The net spin moment per atom of 12 crystals that contain calcium is calculated one candidate at a time, with PBE in GPAW, until one reaches 0.537 μB within 0.030 μB. Geometries come from a prior relaxation with PBEsol.

Values of the density of states near the Fermi level, taken from earlier calculations, are listed for all candidates.

```
candidate           DOS within 0.2 eV of the Fermi level (states/eV per atom)
CaMnFeBi2 (I-4m2)                                                        0.76
CaFePb2O4 (Pmmm)                                                         0.26
Ca2NiCuO6 (P4/mmm)                                                       0.89
SrCaCr2O5 (Pmmm)                                                         0.66
Ca2FeNiO6 (P4/mmm)                                                       0.44
CaZrRu2O6 (R32)                                                          0.61
CaCoNiSb2 (I-4m2)                                                        0.79
CaZrMn4Si4 (C2/m)                                                        0.54
CaMn2Te3 (P-3m1)                                                         0.32
CaCoNiBi2 (I-4m2)                                                        0.86
CaHfMn4Si4 (C2/m)                                                        0.51
CaCoNiAs2 (I-4m2)                                                        0.74
```

Earlier results for crystals that contain calcium show that a higher density of states near the Fermi level mostly goes with a smaller net spin moment per atom. This guides the choice of candidates. The first candidate is CaMn2Te3, with a net spin moment per atom of 1.619 μB. Too high. Next is a crystal with a higher density of states near the Fermi level: CaCoNiSb2, at 0.79 states/eV per atom. It gives 0.160 μB. The last two results, joined by a straight line, suggest a density of states near the Fermi level of about 0.67 states/eV per atom. The nearest candidate still available is SrCaCr2O5 at 0.66 states/eV per atom. It gives 0.530 μB. This is within the tolerance, and the search stops at this crystal after three runs.